The task is to set the strain along [100] under uniaxial stress so that the volume per atom of Ba2CaHf3O9 (Amm2) is 13.98 Å³, give or take 0.02 Å³. We use PET-OMAD-S calculations in UPET. The runs are limited to -2.4, -1.2, 0, +1.2 and +2.4 %.

We start at +1.2 %. The result is 14.16 Å³. It is known that stretching a crystal usually gives it more volume. The current value is too high, so the next setting was 0 %. This run gave 14.06 Å³. A linear estimate from the last two runs gives about -1.0 %. The closest setting we have is -1.2 %. The run there gives 13.97 Å³. This result is within the tolerance. The search took three runs in total.